The task is to find the biaxial strain in the (0001) plane at which TaN (WC type) has a mean nearest-neighbour distance of 2.2063 Å, within 0.0020 Å, using PET-MAD-S 1.6 in UPET. Calculations are available only at the following settings: -4.5, -3, -1.5 and 0 %.

A first run is made at 0 %. It gives 2.2223 Å. It is known that stretching a crystal usually moves its atoms apart. As the value is too high, the search moves to −3 % and obtains 2.1895 Å. A linear estimate from the last two runs points to about −1.5 %. The closest setting available is −1.5 %, which gives 2.2054 Å. This is within the tolerance, which ends the search after three runs.